## Searching crystals of space group F-43m for one with a wanted minimum optical phonon frequency

To find, among 12 crystals of space group F-43m, the one with a minimum optical phonon frequency of 183.98 cm⁻¹, within 5.00 cm⁻¹, I calculated the candidates one by one using PET-OMat-S in UPET 0.3.1. The table below lists the volume per atom of each candidate, taken from earlier calculations.

<table>
<tr><th>candidate</th><th>volume per atom (Å³)</th></tr>
<tr><td>MnInNiPd</td><td>15.255</td></tr>
<tr><td>ScZrGaAu</td><td>19.728</td></tr>
<tr><td>NaInPtPb</td><td>21.390</td></tr>
<tr><td>TiNiWMo</td><td>14.718</td></tr>
<tr><td>MgAl4CoO8</td><td>9.757</td></tr>
<tr><td>CoCuAgSn</td><td>15.469</td></tr>
<tr><td>ZnNiAuPt</td><td>14.444</td></tr>
<tr><td>KNdMgHg</td><td>31.191</td></tr>
<tr><td>CoRe2Si</td><td>13.503</td></tr>
<tr><td>MnGaPtOs</td><td>14.355</td></tr>
<tr><td>GdMgIr4</td><td>17.531</td></tr>
<tr><td>MnAgPtGe</td><td>16.052</td></tr>
</table>

Since earlier results for crystals of space group F-43m show that a larger volume per atom mostly comes with a lower minimum optical phonon frequency, I let this guide the choice.

My first choice was MnAgPtGe, and its minimum optical phonon frequency turned out to be 83.31 cm⁻¹.

The value fell short, so I went on to MgAl4CoO8, whose volume per atom of 9.757 Å³ is smaller. It came out at 209.79 cm⁻¹.

A straight line through the last two results puts the target at a volume per atom of about 11.042 Å³. Of the crystals left, CoRe2Si comes nearest, at 13.503 Å³, and it gave 160.24 cm⁻¹.

No match turned up. Based on the rule behind the search and on what we have so far, the volume per atom of the crystal we are after ought to lie between 9.757 Å³ and 13.503 Å³. The untried candidates all fall outside that range, so the search stops here, with CoRe2Si at 160.24 cm⁻¹ as the closest result.